I go through 13 crystals that contain cadmium one by one, calculating the shear modulus with SevenNet-l3i5+D3(BJ) in SevenNet, until one is within 2.00 GPa of 9.52 GPa.

Earlier calculations give the following mean nearest-neighbour distance for the candidates:

```
candidate	structure	mean nearest-neighbour distance (Å)
Mg2CdO3	P2_1/m	2.134
Cd3Br4F2	I4/mmm	2.436
LiCd5O3F5	R3m	2.155
CdTe	wurtzite	2.827
ZnCdSe2	P3m1	2.511
AlInCdO4	R3m	2.006
CdS	wurtzite	2.540
MgCdS2	I-42d	2.459
Al2Cd2Se5	P-3m1	2.502
Li6CdBr8	Fm-3m	2.728
Na3Li3CdBr8	C2/m	2.794
MgZn4CdO6	Cm	1.997
Cd4SiGeO8	P2/m	1.993
```

Earlier results for crystals that contain cadmium show that those with a larger mean nearest-neighbour distance mostly have a lower shear modulus. I use this to choose the next candidate.

1. I start with Al2Cd2Se5: 17.18 GPa.
2. That is above the target. I move to a larger mean nearest-neighbour distance and take CdS (2.540 Å), which gives 12.65 GPa.
3. Since the value is too high, I pick Li6CdBr8, whose mean nearest-neighbour distance is larger at 2.728 Å. Result: 16.37 GPa.
4. Li6CdBr8 does not follow the guide: its result is further off. So mean nearest-neighbour distance is not the only thing that matters, and I continue. Since the value is too high, I pick CdTe, whose mean nearest-neighbour distance is larger at 2.827 Å. Result: 10.26 GPa.

That is the one. I stop here.